**The volume per atom of Ba3B2N4 (P2_12_12_1) as a function of the biaxial strain in the (001) plane**

To find the biaxial strain in the (001) plane for which the volume per atom of Ba3B2N4 (P2_12_12_1) equals 19.52 Å³ within 0.02 Å³, we run a series of PET-MAD-S 1.6+D3(BJ) calculations in UPET. The calculations are limited to a fixed set of settings, namely 0, +0.8, +1.6 and +2.4 %.

The search begins at 0 %, with a result of 19.05 Å³. So far the value is too low. Since stretching a crystal usually gives it more volume, the next run moves to the side that this points to, with +1.6 %, and gives 19.36 Å³.

A linear estimate from the last two results puts the target near +2.43 %. We therefore run at +2.4 %, the closest available setting, and obtain 19.53 Å³. This meets the tolerance, and the search ends here, having taken three runs in total.

The runs discussed so far are gathered below, listed in the sequence in which they were done.

\begin{tabular}{lr}
\hline
strain (\%) & volume per atom (Å³) \\
\hline
0 & 19.05 \\
1.6 & 19.36 \\
2.4 & 19.53 \\
\hline
\end{tabular}